**Selection of films that contain arsenic by net spin moment per atom**

The task is to identify which of 8 films that contain arsenic has a net spin moment per atom of 1.23 μB, within 0.02 μB. The net spin moment per atom is calculated for one candidate at a time with PBE in VASP 6.6.1. The crystal structures used here had previously been relaxed with PBEsol.

The candidates and their density of states near the Fermi level, as obtained in earlier calculations, are listed in the table below.

| candidate | crystal structure | film | DOS within 0.2 eV of the Fermi level (states/eV per atom) |
|---|---|---|---|
| MnAs(100) | Pnma | 10.8 Å | 0.5 |
| CsFe2As2(101) | I4/mmm | 7.2 Å | 0.8 |
| MnPtAs(110) | half-Heusler | 8.4 Å | 0.4 |
| LiMnAs(100) | P4/nmm | 3.8 Å | 0.7 |
| Mn3AsP2(100) | – | 8 Å, As at the surface | 0.8 |
| KFe2As2(101) | I4/mmm | 7.1 Å | 0.7 |
| RbFe2As2(101) | I4/mmm | 7.2 Å | 0.7 |
| CrPdSbAs(10-10) | – | 7 Å, As at the surface | 0.5 |

For films that contain arsenic, earlier results indicate that the net spin moment per atom is mostly smaller where the density of states near the Fermi level is higher. This trend is used to select the next candidate.

Starting with MnPtAs(110), the calculation yields a net spin moment per atom of 1.33 μB. With the result too high, a candidate with a higher density of states near the Fermi level is selected, namely MnAs(100) at 0.5 states/eV per atom. It yields 1.23 μB. This crystal meets the target of 1.23 μB within the tolerance and is the one sought.